### The biaxial strain in the (001) plane at which Si2GeN4 (Pm) reaches a target band gap

The question here is which biaxial strain in the (001) plane gives Si2GeN4 (Pm) a band gap of 3.50 eV, within 0.03 eV. We calculate the band gap with PBEsol, using VASP 6.6.1. For this question, the available settings are -2.4, -1.2, 0, +1.2 and +2.4 %, and we cannot compute any values in between.

At 0 %, our first run yields 3.66 eV. The value lies above the target. Since a single run does not tell us the direction, we try +1.2 % next and obtain 3.49 eV. The search stops here, with two runs in total, because this value matches 3.50 eV closely enough.